Calculations with PBEsol in VASP 6.6.1 determine the strain along [010] under uniaxial stress at which the mean nearest-neighbour distance of FeCo3Ni3Pt (Pmm2) comes to 2.42 Å, within 0.01 Å. Runs can be performed at -2.4, -1.2, 0, +1.2 and +2.4 % and at no other setting.

Starting at -1.2 % gives 2.44 Å.

The current value is too high. It is known that stretching a crystal usually moves its atoms apart, so the search moves to -2.4 % and obtains 2.42 Å. The target 2.42 Å is met within the tolerance, which ends the search after two runs.